Which of the crystals that contain nickel has the wanted mean nearest-neighbour distance

Among 11 crystals that contain nickel, we look for one that reaches a mean nearest-neighbour distance of 2.269 Å, within 0.010 Å, calculating each candidate with MACE-MPA-0 in MACE 0.3.16. The following table shows the mean atomic mass, known in advance for every candidate.

| candidate | structure | mean atomic mass (u) |
|---|---|---|
| Nb2NiPtSi2 | P2_1/m | 82.6 |
| TlNi2Se2 | I4/mmm | 95.9 |
| NiIrRu2 | P3m1 | 113.3 |
| CoNi4Pd8Pt3 | R3m | 108.1 |
| FeNi2 | I4/mmm | 57.7 |
| NiCu3Ru2 | P-3m1 | 75.2 |
| Sc6NiTe2 | P-62m | 64.8 |
| CeNi4Si | Cmmm | 67.2 |
| NiP | Pbca | 44.8 |
| CoNiSi2 | Pmn2_1 | 43.4 |
| Fe3NiPt | P4mm | 84.3 |

Earlier results for crystals that contain nickel show that those with a higher mean atomic mass mostly have a larger mean nearest-neighbour distance, and this guides the choice of the next candidate.

Starting with NiIrRu2, we find a mean nearest-neighbour distance of 2.600 Å. Since the value is too high, we choose CeNi4Si, with a lower mean atomic mass of 67.2 u. The calculation gives 2.457 Å. The result lies above the target. We therefore turn to CoNiSi2, whose mean atomic mass of 43.4 u is lower, and obtain 2.275 Å. With this result, the search has found the crystal it needs.